The question is which of 12 crystals of space group P1 has a volume per atom of 26.9 Å³, within 0.7 Å³. The volume per atom is calculated with PBEsol in GPAW, one candidate at a time.

The candidates and their known mean atomic mass are these:

```
candidate      mean atomic mass (u)
Al3Ga4As7                        63
Si5GeSn2                         56
Be2SiSnSb2As2                    70
ScInSiGeO7                       34
Si3Ge5SnPb                       77
Ga4Te3Se2S                       85
Ta3VO10                          54
Rb4B4Se5S7                       50
Ga2HgS4                          67
Ba2AsPBr2                        90
Ge2BiSbTe5                      124
YScSiGeO7                        32
```

In crystals of space group P1, as earlier results show, the volume per atom mostly rises with the mean atomic mass, being larger where the mean atomic mass is higher, and the choice follows this.

1. First, Be2SiSnSb2As2 is calculated, giving 22.9 Å³.
2. The result is too low, which points to a higher mean atomic mass. The next candidate is therefore Ga4Te3Se2S, with a mean atomic mass of 85 u, and it gives 27.3 Å³.

This crystal is therefore the one sought, found after two runs.